Aim: find the pressure at which LuTaO4 (P-4m2) has a band gap of 1.994 eV, within 0.010 eV. The runs use PBE in GPAW 26.7.0. The set-up allows 0, 5, 10, 15 and 20 GPa only, so any answer has to come from one of these.

The first run, at 0 GPa, gives 2.145 eV. Value too high on the first run, at the limit of the range. With only one side left to try, 10 GPa is the obvious next step. It returns 2.046 eV. Drawing a straight line through the last two points puts the target near 15.3 GPa. We run the nearest available setting, 15 GPa, and get 2.001 eV. This meets the target of 1.994 eV to within the tolerance, and the search ends.

Full list of runs, earliest at the top:

```
pressure (GPa)	band gap (eV)
0	2.145
10	2.046
15	2.001
```